For Li2TaNbO6 (R3), the biaxial strain in the (0001) plane required for a band gap of 3.393 eV within 0.004 eV is located by successive PBE runs in SIESTA 5.4.2. Calculations are available only at the following settings: -2, -1, 0, +1 and +2 %.

Starting at −2 %, the calculation returns 3.480 eV. With the first result, obtained at the end of the range, exceeding the target, the remaining candidates all lie on one side. 0 % follows and yields 3.441 eV. A straight line through the last two runs reaches the target at about +2.5 %. The nearest available setting, +2 %, gives 3.394 eV. This lies within the tolerance, and the search ends.